The density of Al7GaAs8 (P-4m2) is to be brought to 3.798 g/cm³, within 0.005 g/cm³, by varying the biaxial strain in the (001) plane. Each run is a PET-OMat-S+D3(BJ) calculation in UPET. The accessible settings are limited to 0, +1, +2 and +3 %.

Starting at 0 %, the result is 3.905 g/cm³.

The result so far is too high. As stretching a crystal usually lowers its density, the search moves to +1 %, which yields 3.868 g/cm³.

By a straight line through the last two points, the target lies at about +2.9 %. +3 % is nearest and gives 3.801 g/cm³.

The result is close enough to 3.798 g/cm³, and the search is complete after three runs.